This section seeks, among 13 crystals of space group P3m1 that contain oxygen, a crystal whose elastic constant C44 equals 44.21 GPa to within 2.00 GPa, with each candidate calculated in turn using SevenNet-l3i5 as implemented in SevenNet.

Earlier calculations have already provided the formation energy for every candidate, and these values are collected below.

```
candidate  formation energy (eV/atom)
MgBe3O4                         -2.57
LuYBi2O6                        -2.32
In2CO                           -0.19
MgZnO2                          -2.04
Cd4SiGeO8                       -1.54
SrMg2CO                         -0.74
Ga2CO                           -0.49
LaLuO3                          -3.47
CdCu2O3                         -0.55
ZnCdCuO3                        -0.90
LaY2ScO6                        -3.40
Tl2CO                            0.54
GaCuSO                          -0.70
```

For crystals of space group P3m1 that contain oxygen, earlier results indicate that a higher formation energy mostly comes with a lower elastic constant C44. This relation is used to direct the search.

The search begins with LuYBi2O6, whose elastic constant C44 comes out as 52.93 GPa. The result lies above the target, so the next candidate should have a higher formation energy. This is Cd4SiGeO8, whose formation energy is -1.54 eV/atom, and it yields 35.49 GPa. The last two results, joined by a straight line, point to a formation energy of about -1.93 eV/atom. The search therefore continues with MgZnO2, whose formation energy of -2.04 eV/atom is the closest among those left, and obtains 43.17 GPa. The search therefore ends with this crystal, which matches the target of 44.21 GPa after three runs.